Which of 15 crystals that contain tungsten has a formation energy of −2.38 eV/atom, within 0.10 eV/atom, was determined by calculating the formation energy of the candidates one by one with PBE in SIESTA 5.4.2. Below, the volume per atom known from earlier calculations is tabulated for each of the candidates.

```
candidate   structure  volume per atom (Å³)
Nb3W            Fm-3m                  17.6
TaWC             P3m1                  13.3
Li4WO4           I4/m                  10.7
CdHgW2O8           P2                  13.4
WP            WC type                  14.8
YTaW4           F-43m                  18.8
W2MoSi5Ge        I4mm                  14.0
NbWO4            Cmmm                  11.7
TiWO4              Pc                  10.3
AlW6Si           Pm-3                  15.5
TaNb2WO8          P-1                  11.8
TiTa2W           C2/c                  17.3
NbW3       Cu3Au type                  17.0
Zr2TiWSi8        C222                  15.2
NbWSi4         P4/mmm                  14.2
```

Among crystals that contain tungsten, a larger volume per atom has been found in earlier results to go mostly with a higher formation energy, and the selection was guided accordingly. A value of −0.41 eV/atom was obtained for the first candidate, NbWSi4. As the value was too high, TiWO4 was taken next because of its smaller volume per atom of 10.3 Å³. A value of −2.39 eV/atom was obtained. This crystal matches the target of −2.38 eV/atom within the tolerance and was accordingly taken as the result of the search.